At which biaxial strain in the (0001) plane does the volume per atom of ZnSiO3 (R32) reach 8.72 Å³, give or take 0.01 Å³? Calculations with PBEsol in VASP can answer that. Runs are possible at -1.5, -1, -0.5 and 0 %, and at no other settings.

At 0 %, the first calculation comes out at 8.91 Å³. Physics gives a clear hint here, since stretching a crystal usually gives it more volume. As the value so far is too high, the next step is -0.5 %, which yields 8.85 Å³. The last two runs, joined by a straight line, reach the target at roughly -1.58 %. So the next run is at -1.5 %, the nearest setting available, giving 8.72 Å³. This is close enough to the target of 8.72 Å³, and the search stops.